Among 12 crystals that contain cadmium, find one with a volume per atom of 22.78 Å³ to within 0.80 Å³. Each candidate needs its own MACE-MPA-0 calculation in MACE. The known values of mean atomic mass for the candidates are as follows.

| candidate | structure | mean atomic mass (u) |
|---|---|---|
| CdSe | zinc blende | 95.69 |
| TiCd | CsCl type | 80.14 |
| Zn3CdSi2Ge2O12 | P1 | 35.10 |
| Zn3CdTe4 | R3m | 102.37 |
| Cs2CdFeSi6N6 | Fm-3m | 42.91 |
| In2CdGeSb4 | I-42m | 112.72 |
| Mg3CdHg4O8 | Pm | 69.73 |
| MgZn2CdTe4 | Cm | 97.23 |
| ZnCdGe2O4 | Cm | 48.38 |
| MgCd2Se3 | Immm | 81.01 |
| MgZnCdO3 | P1 | 41.68 |
| GaCd2AgSe4 | I-42m | 89.79 |

Earlier work on crystals that contain cadmium helps here. In those crystals, the volume per atom mostly rises as the mean atomic mass rises. So we pick candidates accordingly.

Zn3CdTe4 comes first. Its volume per atom is 31.51 Å³.

That is too high. So we pick a crystal with a lower mean atomic mass: TiCd, whose mean atomic mass is 80.14 u. It gives 18.94 Å³.

A straight line through the last two results puts the target at a mean atomic mass of about 86.93 u. Of the candidates left, GaCd2AgSe4 comes nearest, at 89.79 u, and it gave 28.02 Å³.

Drawing a straight line through the last two results suggests a mean atomic mass of about 84.22 u. Next is MgCd2Se3, which comes nearest with 81.01 u. It returns 22.82 Å³.

This is the crystal we were looking for.